**Memo: biaxial strain in the (010) plane needed to reach a target density for VMo3Te6S2 (Pmm2)**

The task is to locate the biaxial strain in the (010) plane at which VMo3Te6S2 (Pmm2) reaches a density of 7.21 g/cm³, with a tolerance of 0.02 g/cm³. Calculations were done with LDA in CP2K. Runs are available only at -3, -1.5, 0, +1.5 and +3 %.

The first run, at 0 %, gives 7.10 g/cm³. The value so far is too low. Since stretching a crystal usually lowers its density, the next run moves to -1.5 %, which gives 7.22 g/cm³. Result within tolerance: -1.5 %, giving 7.22 g/cm³. Runs made: two runs. Between the runs, interpolation puts exactly 7.21 g/cm³ at about -1.38 %.